Search among crystals of space group R-3m for a set Debye temperature

This entry records a search among 11 crystals of space group R-3m for one with a Debye temperature of 265.24 K, within 20.00 K. Candidates are calculated one after another with PET-OMAD-S, using UPET 0.3.1. Previously calculated values of the volume per atom are as follows for each candidate.

| candidate | volume per atom (Å³) |
|---|---|
| Ta2AlB6 | 8.896 |
| KLuS2 | 24.069 |
| Ti2TaB6 | 8.576 |
| Sr2BN2Cl | 20.166 |
| Sc2AlIn2N5 | 11.144 |
| Ca2PBr | 26.121 |
| K4CdAs2 | 37.416 |
| Nb3Ru2N5 | 10.089 |
| ZnGeN2 | 9.467 |
| MgHfAs2 | 20.116 |
| Hf2SiC | 15.264 |

Among crystals of space group R-3m, a larger volume per atom has mostly gone with a lower Debye temperature in earlier results. The search uses this to pick the next candidate.

The first calculation, for KLuS2, gives a Debye temperature of 231.01 K. The result falls short of the target, so a crystal with a smaller volume per atom is needed. Sr2BN2Cl, with 20.166 Å³, gives 259.02 K. This is the crystal that matches 265.24 K, so the search finishes here.